Target: a lattice parameter c of 7.8460 Å for Ga2InN3 (Cm), within 0.0070 Å. Variable: share of Ga replaced by Al. Method: PBE in VASP 6.6.1. For this search, runs are limited to 0, 25, 50, 75 and 100 %.

Run 1 is made at 100 %. Result: 7.8334 Å.

The first run used the outermost setting and gave a value that is too low. Only settings on one side remain, so the next run uses 75 %. It gives 7.8673 Å.

The target of 7.8460 Å lies between the results for 75 % and 100 %, two neighbouring settings, but neither result is within the tolerance. The search ends without a match. The closest result is 7.8334 Å, from 100 %. A straight line between the two results reaches 7.8460 Å at about 91 %.